# Searching crystals of four elements for a chosen elastic constant C12

Goal: among 12 crystals of four elements, find one whose elastic constant C12 is 39.7 GPa within 4.0 GPa. Method: PBEsol calculations in the unnamed plane-wave code, one candidate after another.

Each candidate's volume per atom is known from earlier calculations. The values are:

| candidate | structure | volume per atom (Å³) |
|---|---|---|
| MgCdHgSe3 | P3m1 | 27.7 |
| LiAl2AgTe4 | I-4 | 29.6 |
| LiCuBrCl | P3m1 | 20.8 |
| NbVRuC | P-6m2 | 12.3 |
| Li3TaSe3S | R3m | 29.2 |
| Ga4SbAs2P | P-42m | 23.4 |
| CdPb3Te2Se2 | R3m | 29.1 |
| HfTi2C2N | P-3m1 | 10.5 |
| TiNb2GeC4 | P3m1 | 13.1 |
| Zr2AuRhSn2 | R3m | 21.3 |
| SrCdSn2P4 | I-4 | 27.6 |
| Mg3Hg3Te4Se2 | P3m1 | 31.5 |

To decide which candidate to try, we use what is known about crystals of four elements. Earlier results show that those with a larger volume per atom mostly have a lower elastic constant C12.

The first candidate is Ga4SbAs2P. Its elastic constant C12 comes out as 46.7 GPa.

To lower the result, we choose a larger volume per atom. The candidate SrCdSn2P4 (27.6 Å³) gives 48.3 GPa.

Against the expected tendency, SrCdSn2P4 moved the result away from the target. The volume per atom alone does not determine the outcome. The search goes on. To lower the result, we choose a larger volume per atom. The candidate CdPb3Te2Se2 (29.1 Å³) gives 38.6 GPa.

This result is within the tolerance, so this is the crystal being sought.